Determination of the biaxial strain in the (001) plane yielding a specified strain normal to the plane for ZnCd2Hg3Te3S3 (Cm)

A strain normal to the plane of 0.884 %, within 0.080 %, was sought for ZnCd2Hg3Te3S3 (Cm) by varying the biaxial strain in the (001) plane. All runs were performed with LDA in CP2K. Results can be obtained at -1, -0.5, +0.5 and +1 %, and at no other settings.

The search was begun at -0.5 %, where 0.417 % was obtained.

The result up to this point was too low. This, together with the fact that a crystal that is stretched in a plane usually gets thinner across it, led to -1 % being calculated next, and 0.838 % was obtained.

This lies within the tolerance, and the search was ended after two runs.